### Looking through crystals of space group I-42m for a target lattice parameter a

Using SOGGA in VASP, we search 8 crystals of space group I-42m for one with a lattice parameter a of 5.5550 Å, allowing a deviation of 0.0300 Å. Candidates are calculated one at a time.

Here are the candidates with their mean atomic mass, which is known in advance.

| candidate | mean atomic mass (u) |
|---|---|
| Mg2AlCuSe4 | 56.9 |
| Mg2GaAgSe4 | 67.8 |
| Li2HgPbTe4 | 116.5 |
| CaCu2GeSe4 | 69.5 |
| Cu2HgSnSe4 | 95.3 |
| Cu2HgPbTe4 | 130.7 |
| Cu2HgSnS4 | 71.8 |
| CdCu2SnTe4 | 108.6 |

Among crystals of space group I-42m, earlier results suggest that the lattice parameter a is mostly larger when the mean atomic mass is higher. The search makes use of this trend.

The first candidate is Cu2HgSnS4, with a lattice parameter a of 5.5160 Å. That is too low. Moving to a higher mean atomic mass, we take CdCu2SnTe4, whose mean atomic mass is 108.6 u. Its result is 6.1733 Å. Since the result is above the target, we look for a lower mean atomic mass. Cu2HgSnSe4, at 95.3 u, gives 5.7995 Å. The search ends without finding the crystal. As the rule guiding the search and the results so far suggest, its mean atomic mass should be between 71.8 u and 95.3 u. No candidate that has not yet been tried lies in this interval. Of the crystals computed, Cu2HgSnS4 gave the closest value, 5.5160 Å.